**Searching crystals of space group P-3m1 for a chosen net spin moment per atom**

The aim is to find, among 15 crystals of space group P-3m1, a crystal with a net spin moment per atom of 0.470 μB, allowing 0.050 μB. Calculations with PBE in CP2K are done for one candidate after another. Each candidate's mean nearest-neighbour distance is known from earlier calculations. These values are shown below.

```
candidate   mean nearest-neighbour distance (Å)
HfCrN2                                   2.1803
TiAl2Co3                                 2.4907
TiSn                                     2.7841
Ba2MnSnO6                                2.1478
MnCdS2                                   2.6618
YScMn2O6                                 1.9831
CoRh                                     2.5451
LuScMn2O6                                1.9815
ScTiAl2O6                                1.9210
Sr2MnSnO6                                2.0924
MnCdSe2                                  2.7891
MnCo2RuPb2                               2.6795
MnCdTe2                                  2.9715
NiPt                                     2.5563
Ni2Ag3                                   2.5763
```

Earlier results give a useful pointer here: among crystals of space group P-3m1, those with a larger mean nearest-neighbour distance tend, in most cases, to have a larger net spin moment per atom as well. The search starts with MnCdSe2, whose net spin moment per atom is found to be 1.250 μB. As the value is too high, the next candidate should have a smaller mean nearest-neighbour distance. For Sr2MnSnO6, with 2.0924 Å, the calculation gives 0.300 μB. The last two results, joined by a straight line, point to a mean nearest-neighbour distance of about 2.2171 Å. We take HfCrN2, whose mean nearest-neighbour distance of 2.1803 Å is closest, and obtain 0.619 μB. A straight line through the last two results puts the target at a mean nearest-neighbour distance of about 2.1392 Å. Among the remaining candidates, Ba2MnSnO6 comes nearest, at 2.1478 Å, and it gives 0.300 μB. After four runs, the search closes without finding the crystal it was looking for. Judging from the results and the guiding rule, that crystal should have a mean nearest-neighbour distance somewhere between 2.1478 Å and 2.1803 Å, yet no remaining candidate lies in this interval. The nearest value obtained was 0.619 μB, for HfCrN2.